Goal: find the pressure that gives Pb5Te2SeS2 (I4mm) a minimum direct gap of 0.621 eV, to within 0.010 eV. Method: r2SCAN in VASP. The setting is limited to a fixed set. It can take 0, 0.5, 1, 1.5 and 2 GPa, and nothing in between.

The first run is at 1.5 GPa. It gives 0.653 eV. That is above the target. A single run cannot tell the direction, so we also try 0.5 GPa. It gives 0.766 eV. Draw a straight line through the last two points. It hits the target near 1.78 GPa. The next run is at 2 GPa and gives 0.587 eV. No setting meets the target. 1.5 GPa and 2 GPa are neighbours, and 0.621 eV lies between their results. Neither result is within the tolerance. The closest is 1.5 GPa, with 0.653 eV. A straight line between the two results reaches 0.621 eV at about 1.74 GPa.

The table sums up the runs. The rows follow the order of calculation.

| pressure (GPa) | minimum direct gap (eV) |
|---|---|
| 1.5 | 0.653 |
| 0.5 | 0.766 |
| 2 | 0.587 |